# Screening crystals that contain tin for a target mean nearest-neighbour distance

This workflow searches 11 crystals that contain tin for a mean nearest-neighbour distance of 2.77 Å, accepting results within 0.02 Å. Each candidate is calculated in turn with HSE06 in the unnamed plane-wave code.

Each candidate's mean atomic mass has already been determined and is shown in the following table.

```
candidate    structure  mean atomic mass (u)
CdAg2SnTe3S         Cc                 107.7
CdSnS2          P4/mmm                  73.8
Sn5PbSe6          C2/m                 106.2
V6GeSn            Pm-3                  62.1
NiCu2Sn           Amm2                  76.1
Co2SnPb3          Fmm2                 143.0
GeSn2Te3Se          Cm                 110.3
SnPb3S4           C2/m                 108.6
MgSn3C4N8         R-3m                  33.8
Co2Sn3Pb          Fmm2                 113.5
V6SnPb            Pm-3                  78.9
```

The search draws on a trend seen in earlier results for crystals that contain tin, where a higher mean atomic mass mostly comes with a larger mean nearest-neighbour distance.

We begin with CdAg2SnTe3S, which gives 2.62 Å. The last result is short of the target, so the search moves to Co2Sn3Pb, which has a higher mean atomic mass (113.5 u). It returns 2.70 Å. The result lies below the target. We therefore move to a higher mean atomic mass and try Co2SnPb3 (143.0 u), which gives 2.77 Å. The value is close enough to 2.77 Å, so this is the crystal required.